### A target maximum zone-centre phonon frequency without LO shift among crystals of space group R3m

We have 11 crystals of space group R3m and want one whose maximum zone-centre phonon frequency without LO shift is 301.1 cm⁻¹, plus or minus 10.0 cm⁻¹. One candidate at a time, we calculate it with SevenNet-l3i5+D3(BJ) in SevenNet.

Earlier calculations give us the mean nearest-neighbour distance for each candidate. They are collected here:

| candidate | mean nearest-neighbour distance (Å) |
|---|---|
| ZnInTlO4 | 2.099 |
| ZnAlTlO4 | 1.972 |
| AlGaSbAs | 2.498 |
| Zn2PI | 2.412 |
| MgScGaO4 | 1.976 |
| Mg4Cd3Se3S4 | 2.494 |
| MgZn3CdO5 | 2.000 |
| AlInP2 | 2.398 |
| Cs2HfI3Cl3 | 2.913 |
| ZnGaTlO4 | 2.017 |
| Ga2CS | 2.055 |

The choice is guided by earlier results for crystals of space group R3m, in which a larger mean nearest-neighbour distance mostly came with a lower maximum zone-centre phonon frequency without LO shift. The first candidate is Zn2PI, which gives 344.1 cm⁻¹. We're over the target, so the next candidate should have a larger mean nearest-neighbour distance. AlGaSbAs has 2.498 Å, and it comes out at 311.9 cm⁻¹. The result is above the target, so we pick a crystal with a larger mean nearest-neighbour distance, namely Cs2HfI3Cl3 at 2.913 Å, and get 297.9 cm⁻¹. So this crystal is the match, and the search ends after three runs.